# Pressure and the maximum zone-centre phonon frequency without LO shift of GaIn3Sb2P2 (Cmm2)

The question addressed here is at which pressure the maximum zone-centre phonon frequency without LO shift of GaIn3Sb2P2 (Cmm2) comes to 317 cm⁻¹, allowing a deviation of 2 cm⁻¹. Calculations with PET-OMAD-S, run in UPET, are used to answer it. Runs can be carried out at 0, 1, 2, 3 and 4 GPa and at no other settings.

The search begins at 0 GPa, where the result is 294 cm⁻¹. The search began at one end of the settings, where the result turned out too low. Only one direction was left open after that, and the following run, at 2 GPa, gave 310 cm⁻¹. Drawing a straight line through the two most recent results puts the target at about 2.9 GPa. The closest setting that can be used is 3 GPa, which gives 318 cm⁻¹. This is within the tolerance of the target, so the search ended here after three runs.